### Matching a wanted elastic constant C13 among crystals of space group P-6m2

The question is which of 16 crystals of space group P-6m2 has an elastic constant C13 of 71 GPa, within 5 GPa. The elastic constant C13 is calculated with MACE-MPA-0 in MACE 0.3.16, for one candidate at a time.

The table below lists the mean nearest-neighbour distance of each candidate. These values come from earlier calculations.

```
candidate	mean nearest-neighbour distance (Å)
Ti4SiGe	2.6145
Ca3BiAs2P	2.7984
Y2Te2S	2.9276
Al3Ni2Cu3	2.3960
NiAuPd2Ge2	2.5754
Pd4PtGe	2.6185
HfTa8AlC6	2.2932
Cu6AgPt	2.6093
La2ZnGaNi8	2.5324
Co2NiRu	2.5139
CdAu2Pt2Ge	2.7253
Ni4Te3Se	2.6243
Mg2ZnCdAgAu	2.7663
Li2SnPbO4	2.1305
HfTaNb2C4	2.1306
HfTaNi6	2.5277
```

Among crystals of space group P-6m2, the mean nearest-neighbour distance and the elastic constant C13 mostly move in opposite directions. So a larger mean nearest-neighbour distance points to a lower elastic constant C13. This guides the next choice.

Y2Te2S is the first candidate. Its elastic constant C13 is 10 GPa. Since this is too low, Ni4Te3Se is chosen next. Its mean nearest-neighbour distance, 2.6243 Å, is smaller. It gives 69 GPa. This crystal is the one sought. The search took two runs.